We want the pressure at which the volume per atom of MgZn4O5 (I-4m2) reaches 11.492 Å³, within 0.030 Å³, and we find it with PET-OMat-S+D3(BJ) calculations in UPET. Here the calculations cover 0, 2.5, 5 and 7.5 GPa and no other settings.

At 0 GPa, our first calculation gives 12.081 Å³. Right now we are too high. Here the physics helps: pressure lowers the volume per atom. That points us to 5 GPa, which gives 11.665 Å³. The linear estimate from the last two runs puts the target at about 7.1 GPa. So we go to 7.5 GPa, the nearest setting we have, which gives 11.482 Å³. That falls inside the tolerance around the target, and we are done after three runs.

Below, the runs appear in the order we made them, each one as described above.

\begin{tabular}{lr}
\hline
pressure (GPa) & volume per atom (Å³) \\
\hline
0 & 12.081 \\
5 & 11.665 \\
7.5 & 11.482 \\
\hline
\end{tabular}